Candidates for a target effective electron mass among crystals of three elements

Question: which of 13 crystals of three elements has an effective electron mass of 0.263 mₑ, within 0.020 mₑ? The effective electron mass is calculated with rev-vdW-DF2 in CP2K, one candidate at a time.

Earlier calculations give the following values of the band gap for the candidates.

```
candidate        band gap (eV)
Al3SbAs2 (Imm2)           1.17
PbSb2O6 (P-31m)           1.52
CdZnS2 (P-4m2)            1.21
CaBrCl (Cmmm)             4.66
CdPbS2 (P-4m2)            1.02
Ge8Se7S (Pm)              0.76
SrHfO3 (Imma)             4.02
SrBrCl (Cmmm)             4.59
ScAlO3 (R3m)              4.03
Ge3Sn3N8 (P-6)            0.58
Al5InP6 (P3m1)            1.38
PbBi2Se4 (R-3m)           0.31
Si2GeO6 (C2)              4.49
```

In earlier results for crystals of three elements, band gap and effective electron mass mostly rise together, with a larger band gap corresponding to a larger effective electron mass. Candidates are chosen accordingly.

The first candidate is SrHfO3. Its effective electron mass comes out as 0.552 mₑ. Too high. Moving to a smaller band gap, PbSb2O6 (1.52 eV) is calculated next and gives 0.393 mₑ. This is too high, so a crystal with a smaller band gap is next: CdPbS2, with a band gap of 1.02 eV. It gives 0.356 mₑ. The result is too high. Ge3Sn3N8, with a smaller band gap of 0.58 eV, follows and gives 0.160 mₑ. From the last two results, a linear estimate places the target at a band gap of about 0.81 eV. The candidate nearest to this is Ge8Se7S, with a band gap of 0.76 eV. It gives 0.262 mₑ. With a deviation from 0.263 mₑ inside the tolerance, this crystal is the one sought.